This entry tracks the search for the share of Na replaced by Li that brings the mean nearest-neighbour distance of NaBr (rock salt) to 2.703 Å, within 0.010 Å, using PBEsol calculations in VASP. Keep in mind that results exist only at 0, 25, 50, 75 and 100 %.

We start at 50 %, which gives 2.852 Å. Too high so far. To see which way the value moves, we add a run at 0 %, which gives 2.965 Å.

This step took the value further from the target, so the next run is at 100 %, on the opposite side. The result is 2.705 Å. That counts as a match for the target, and the search ends here after three runs.

To keep track, the runs above are listed again in the table, in the same order in which they were made.

| share replaced (%) | mean nearest-neighbour distance (Å) |
|---|---|
| 50 | 2.852 |
| 0 | 2.965 |
| 100 | 2.705 |